**The volume per atom of Al2CoNi (Cmcm) as a function of the biaxial strain in the (001) plane**

For Al2CoNi (Cmcm), the aim is a volume per atom of 12.215 Å³, within 0.020 Å³, and the quantity to be varied is the biaxial strain in the (001) plane. The calculations were carried out at the PBE level in VASP 6.6.1. Calculations are, however, available only at -1, 0, +1 and +2 %, so the answer must be drawn from these settings alone.

The first run, at −1 %, gives 11.726 Å³.

Because stretching a crystal usually gives it more volume, a value that is too low indicates which side of the range to explore. The next run, at +1 %, yields 12.055 Å³.

Taking the last two results to lie on a straight line gives an estimate of about +2.0 %, and the run is made at the nearest available setting, +2 %. It gives 12.218 Å³.

The target of 12.215 Å³ is thereby met to within the tolerance, and the search stops here.